Search among crystals that contain phosphorus for a given effective electron mass

This section looks among 13 crystals that contain phosphorus for one whose effective electron mass lies within 0.020 mₑ of 0.557 mₑ. Each candidate was calculated in turn with LDA in CP2K 2026.2. The structures used here had previously been relaxed with PBEsol.

Earlier calculations give the band gap for every candidate, as shown below.

```
candidate     structure  band gap (eV)
Al2Ga4SbAs4P         C2           0.49
AlPO4               I-4           5.67
GaPO4            C222_1           4.36
B3PN2             I-4m2           1.27
Zn2GaPN4            I-4           2.53
Al3GaAsP3           R3m           1.36
Al3Ga2As3P2         R3m           1.09
B3PN2                Cm           1.17
Al3Sb2P            Imm2           0.83
Al2Ga2AsP3           Pm           1.22
Al4AsP3             R3m           1.26
Al2GaIn2P5          R3m           0.92
Al2GaB2P5           R3m           0.62
```

Earlier results for crystals that contain phosphorus show that those with a larger band gap mostly have a larger effective electron mass, and I used this to guide the choice.

1. I began with AlPO4, which gave 0.602 mₑ.
2. To bring the value down, I chose GaPO4, whose band gap is smaller at 4.36 eV. Its result was 0.549 mₑ.

This crystal is the one that was sought, and the search ended after two runs.